A target minimum direct gap among crystals of space group Pmm2

The runs below search 11 crystals of space group Pmm2 for one with a minimum direct gap of 4.416 eV, within 0.100 eV. Candidates are taken in turn, and each is calculated with G0W0@PBE in VASP 6.6.1. The crystal structures used here had already been relaxed with PBE+D3(BJ) before these calculations were run.

Before any calculation of the target property, the mean atomic mass of every candidate was already available, as listed below.

| candidate | mean atomic mass (u) |
|---|---|
| AlB3N4 | 14.43 |
| Al2Se2BrCl | 54.54 |
| Mo2SeS3 | 61.18 |
| ZnBeTeSe | 70.24 |
| In2BrClO2 | 62.83 |
| NaAuICl | 95.58 |
| W3MoTe2Se6 | 114.71 |
| W3MoSe8 | 106.60 |
| W3MoS8 | 75.33 |
| WMo3S8 | 60.68 |
| LiAuICl | 91.56 |

Earlier results for crystals of space group Pmm2 show that those with a higher mean atomic mass mostly have a smaller minimum direct gap, and this guided the choice of candidates.

The search begins with Al2Se2BrCl, and the calculation gives 2.626 eV.

To bring the value up, the search turns to AlB3N4, which has a lower mean atomic mass of 14.43 u. Its result is 4.426 eV.

This crystal is therefore the one the search was looking for, found after two runs.